## Finding the biaxial strain in the (001) plane at which SnSiO4 (Cmmm) reaches a chosen density

Using CP2K with PBEsol, several runs were made to find the biaxial strain in the (001) plane at which SnSiO4 (Cmmm) has a density of 5.77 g/cm³, allowing a difference of 0.02 g/cm³. No settings other than -2, -1, 0, +1 and +2 % can be used in the calculations.

The value at 0 %, the first setting tried, is 5.71 g/cm³.

Because stretching a crystal usually lowers its density, and the value at this point is too low, it makes sense to move to -1 %. This run gave 5.78 g/cm³. With this value inside the tolerance, the search is finished.